Picking one of the crystals that contain copper by its Fermi velocity

The question was which of 11 crystals that contain copper had a Fermi velocity of 8.55 ×10⁵ m/s, within 0.30 ×10⁵ m/s. We calculated the Fermi velocity one candidate at a time, with MS2 in VASP 6.6.1. Before these calculations, the structures were relaxed with PBEsol.

The table below lists the known mean atomic mass of each candidate.

```
candidate          mean atomic mass (u)
Cu3Pt (R-3m)                       96.4
CoNi2Cu (I-4m2)                    60.0
CuSnSb2 (Heusler)                 106.4
Ni2CuSn (Heusler)                  74.9
AlCuO2 (P3m1)                      30.6
CoCuAg2 (Pmm2)                     84.6
CuIr (P4/mmm)                     127.9
AlCuNCl (R3m)                      35.0
Ni2CuW (Heusler)                   91.2
CuAsTe2 (P-4m2)                    98.4
CoCu3 (R-3m)                       62.4
```

For crystals that contain copper, earlier data linked mean atomic mass and Fermi velocity. A higher mean atomic mass mostly came with a higher Fermi velocity. That guided which candidate we tried.

1. Ni2CuSn was calculated first. The Fermi velocity was 6.47 ×10⁵ m/s.
2. Too low. The next candidate needed a higher mean atomic mass. Cu3Pt had 96.4 u and gave 8.74 ×10⁵ m/s.

This crystal met the target of 8.55 ×10⁵ m/s. The search ended.